It was to be determined which of 8 crystals that contain aluminium has a band gap of 1.609 eV within 0.100 eV. Candidates were calculated one after the other using VASP 6.6.1 at the r2SCAN level. Structural relaxation had been performed with PBE before the calculations reported here.

The following table lists the candidates together with their known mean atomic mass.

| candidate | structure | mean atomic mass (u) |
|---|---|---|
| ScAl2GaO6 | Cm | 26.46 |
| AlInO3 | R-3c | 37.96 |
| YAl3N4 | Cmmm | 28.23 |
| LuSc3AlN5 | R3m | 40.69 |
| EuAl9Co2 | P6/mmm | 42.72 |
| Al3CoPtRh | P4mm | 72.98 |
| AlIn2Sb2N | C2/m | 85.69 |
| TaAlWC | R3m | 100.95 |

In earlier results for crystals that contain aluminium, candidates with a higher mean atomic mass mostly showed a smaller band gap. The search is directed accordingly.

EuAl9Co2 was calculated first, yielding a band gap of 0.000 eV. Since the last result was too low, a candidate with a lower mean atomic mass was taken. For ScAl2GaO6 (26.46 u), 4.119 eV was obtained. A linear estimate from the last two results indicated a mean atomic mass of about 36.37 u. The nearest remaining candidate, AlInO3 (37.96 u), yielded 2.576 eV. Drawing a straight line through the previous two results pointed to a mean atomic mass of about 45.17 u. Among those left, LuSc3AlN5 (40.69 u) was closest. Its result was 0.605 eV. The search was ended without a match. From the results obtained so far and the rule by which the search was guided, the mean atomic mass of the wanted crystal is expected to lie between 37.96 u and 40.69 u, but none of the untried candidates falls in that interval. The closest result was obtained for AlInO3, with 2.576 eV.